We have 11 crystals of space group Cm. We want one whose formation energy is -0.1852 eV/atom, give or take 0.0400 eV/atom. Candidates are calculated one by one with r2SCAN+rVV10 in VASP. We start from the mean atomic mass, which is known for all candidates:

```json
[
  {"candidate": "Ga2B4AsN5", "mean atomic mass (u)": 27.30},
  {"candidate": "Ge4Se3S", "mean atomic mass (u)": 69.94},
  {"candidate": "In2B4AsN5", "mean atomic mass (u)": 34.82},
  {"candidate": "ZrSn2Se3S3", "mean atomic mass (u)": 73.53},
  {"candidate": "Sn8TeSe7", "mean atomic mass (u)": 101.88},
  {"candidate": "Tl3AsSeS2", "mean atomic mass (u)": 118.74},
  {"candidate": "NbWMoS6", "mean atomic mass (u)": 62.78},
  {"candidate": "Al2B4AsN5", "mean atomic mass (u)": 20.18},
  {"candidate": "Au3AsSeS2", "mean atomic mass (u)": 115.56},
  {"candidate": "BaSn3O4", "mean atomic mass (u)": 69.68},
  {"candidate": "Mo4TeS7", "mean atomic mass (u)": 61.32}
]
```

We use a rule from earlier results for crystals of space group Cm. A higher mean atomic mass usually comes with a higher formation energy. This guides the choice. Our first choice is BaSn3O4. The calculation gives -1.6563 eV/atom. The value falls short. We choose Au3AsSeS2 next, since its mean atomic mass, 115.56 u, is higher. It gives -0.0265 eV/atom. That is too high. So we pick a crystal with a lower mean atomic mass: Sn8TeSe7, whose mean atomic mass is 101.88 u. It gives -0.4406 eV/atom. The search ends here without a match. The results so far and the rule behind the search suggest that the wanted crystal should have a mean atomic mass between 101.88 u and 115.56 u. None of the untried candidates falls in that range. The closest result was that of Au3AsSeS2, at -0.0265 eV/atom.